I want to find the biaxial strain in the (100) plane at which CdZnS2 (Ima2) has a mean nearest-neighbour distance of 2.3573 Å, within 0.0020 Å. For this I use r2SCAN in VASP 6.6.1. I can only run the calculation at -4.5, -3, -1.5 and 0 %, so I will restrict the search to these settings.

To start, I take 0 % and get 2.3880 Å. Since the value is too high and stretching a crystal usually moves its atoms apart, I shift to −1.5 %. The result there is 2.3724 Å. A linear estimate based on the last two runs points to about −3.0 %. At −3 %, the nearest available setting, the result is 2.3586 Å. This is close enough to the target of 2.3573 Å, and the search ends after three runs.